The search covers 9 crystals that contain selenium. The target is a mean nearest-neighbour distance of 2.580 Å with a tolerance of 0.020 Å, and each candidate is calculated singly with PBE in VASP.

The mean atomic mass of each candidate needs no new calculation. It is given in the table below.

```
candidate       structure  mean atomic mass (u)
CdHgPbSe3             P-6                126.19
Lu4HfSe4O4           C2/m                 96.79
Zn2Hg2TeSe3          Fmm2                112.06
Cd6SeS5              P3m1                 76.14
Sc3Ge2SbTe4Se4       C222                 87.73
KTi2BiSe6          P4/mmm                 81.76
Hg4SeS3              Amm2                122.19
Mg2BeSeS2            P3m1                 33.45
MgCdSeS              P3m1                 61.94
```

The choice among candidates rests on a trend seen earlier for crystals that contain selenium. There, a larger mean nearest-neighbour distance mostly accompanies a higher mean atomic mass.

The search starts with KTi2BiSe6, which gives 2.694 Å. Since the result is too high, a candidate with a lower mean atomic mass is chosen. MgCdSeS has a mean atomic mass of 61.94 u and gives 2.553 Å. A linear estimate from the last two results places the target near a mean atomic mass of 65.74 u. The closest remaining candidate is Cd6SeS5, at 76.14 u. Its result is 2.577 Å. It meets the target of 2.580 Å within the tolerance. The search ends after three runs.